One by one, 11 crystals of space group Immm that contain nitrogen are calculated with PBEsol in Quantum ESPRESSO 7.5, with the goal of finding a lattice parameter a of 3.2425 Å within 0.0100 Å. The known mean atomic mass of each candidate is shown below.

```
candidate,mean atomic mass (u)
Hf3Ti3Cr2N8,55.9
Sc2AlN3,26.5
HfNb2CN2,67.4
ZrRu2N3,55.9
HfTi2N3,52.7
Zr3CN2,52.3
HfNb4N5,62.0
Zr2HfTi2N5,52.7
Zr3Hf2C2N3,69.7
Al2InN3,35.1
Ti3CN2,30.6
```

Among crystals of space group Immm that contain nitrogen, a higher mean atomic mass has mostly gone together with a larger lattice parameter a in earlier results, and the search makes use of this.

Starting with Ti3CN2, we obtain a lattice parameter a of 2.9921 Å. As the value is too low, the next candidate should have a higher mean atomic mass. For Al2InN3, with 35.1 u, the calculation gives 2.9968 Å. Since the value is too low, we move to a crystal with a higher mean atomic mass, namely Zr3CN2 at 52.3 u. Its result is 3.2485 Å. The search thus ends with this crystal, which matches the target of 3.2425 Å within the tolerance. In total it took three runs.